# Tuning the minimum direct gap of ZrSi4GeN8 (R3m) through the biaxial strain in the (11-20) plane

The question here is at which biaxial strain in the (11-20) plane the minimum direct gap of ZrSi4GeN8 (R3m) comes to 1.590 eV, to within 0.003 eV. Calculations with GFN1-xTB in tblite 0.8.0 are used to find it. Keep in mind that runs are possible at -1, 0, +1 and +2 % and at no other settings.

At 0 %, the first calculation yields 1.581 eV.

We are too low so far, but one point alone does not show the direction. A run at -1 % gives 1.589 eV. That lies close enough to the target of 1.590 eV, and the search is complete after two runs.